### Sheets that contain antimony: screening by minimum direct gap

Among 12 sheets that contain antimony, the one with a minimum direct gap of 1.46 eV, within 0.05 eV, is sought. Candidates are calculated one after another with PBE, using CP2K 2026.2.

Earlier calculations give the following values of mean nearest-neighbour distance for the candidates.

```
candidate,mean nearest-neighbour distance (Å)
InSbS3,2.6658
ScInSb2Se6,2.7311
AlSbTe2Se,2.8544
ScInSb2Te6,2.9411
Bi4Sb2Se9,2.8922
Ge2BiSbS5,2.7262
InSbSe3,2.7998
Bi4Sb2S9,2.7569
InSbTeSe2,2.8858
ScInSb2S6,2.5768
ScGe2SbS5,2.6550
ScGeSbTe4,2.9186
```

In selecting candidates, use was made of the observation that sheets that contain antimony with a larger mean nearest-neighbour distance mostly have a smaller minimum direct gap, according to earlier results.

The search begins with AlSbTe2Se, which gives 1.20 eV.

The value falls short of the target. The next candidate therefore has a smaller mean nearest-neighbour distance: InSbSe3, at 2.7998 Å, which gives 1.22 eV.

To raise the result, a candidate with a smaller mean nearest-neighbour distance is selected: ScInSb2Se6 (2.7311 Å), giving 1.13 eV.

The calculation for ScInSb2Se6 moved the result away from the target, in contradiction to the rule of thumb. The mean nearest-neighbour distance alone does not decide the outcome, and further candidates are calculated. Since the result is too low, ScGe2SbS5 is chosen next for its smaller mean nearest-neighbour distance of 2.6550 Å. Its calculated value is 0.92 eV.

The result for ScGe2SbS5 moved away from the target, contrary to the rule of thumb, so the mean nearest-neighbour distance does not alone determine the outcome. The search continues. To raise the result, a candidate with a smaller mean nearest-neighbour distance is selected: ScInSb2S6 (2.5768 Å), giving 1.43 eV.

Its value lies within the tolerance, and it is thus the crystal sought.